Worked solution: a target transverse speed of sound among crystals of four elements

Problem: which of 12 crystals of four elements has a transverse speed of sound of 2.121 km/s, within 0.070 km/s? I calculate the transverse speed of sound with SevenNet-0 in SevenNet 0.13.0, one candidate at a time.

From earlier calculations, the candidates have the following volumes per atom.

| candidate | volume per atom (Å³) |
|---|---|
| ZrCoRuSi2 (I-4m2) | 14.69 |
| Cd2Co6CN (P4/mmm) | 11.10 |
| Y3Al2InN6 (P3m1) | 15.73 |
| AlGaInSb3 (P1) | 28.03 |
| MnFeNiPt (P2/m) | 12.09 |
| Ta3Nb3As2P4 (Imm2) | 16.78 |
| Sn4BiSb3O14 (R-3m) | 13.72 |
| Al4AgRhRu2 (R-3m) | 14.05 |
| AlGa2SbAs2 (Imm2) | 25.66 |
| BaSrZr2O6 (Fm-3m) | 15.10 |
| Cu2AuPd6Sn3 (Pmmm) | 16.34 |
| Hf2NbGeO8 (C2/m) | 10.88 |

Earlier results for crystals of four elements show that those with a larger volume per atom mostly have a lower transverse speed of sound. I use this to choose the next candidate.

First I calculate MnFeNiPt: 2.294 km/s.

Too high. I move to a larger volume per atom and choose Sn4BiSb3O14 (13.72 Å³), which gives 3.053 km/s.

The value for Sn4BiSb3O14 moved the wrong way. The volume per atom is clearly not the only thing that counts, and I continue. To bring the value down I need a larger volume per atom, so I calculate Ta3Nb3As2P4 (16.78 Å³) and find 2.603 km/s.

To bring the value down I need a larger volume per atom, so I calculate AlGa2SbAs2 (25.66 Å³) and find 2.128 km/s.

This crystal is the answer, and I need no further candidates.